# VReTe3S (P3m1): pressure needed for a chosen density

For VReTe3S (P3m1), the pressure is varied until the density is 8.371 g/cm³ within 0.040 g/cm³. Each run is an r2SCAN+D3(BJ) calculation in GPAW. The settings open to us are limited to 0, 1, 2, 3 and 4 GPa.

The first run, at 0 GPa, gives 7.951 g/cm³.

Current result too low, and pressure raises the density, so the search moves to 2 GPa. Result: 8.371 g/cm³. Target reached within the tolerance after two runs, so no further runs are needed.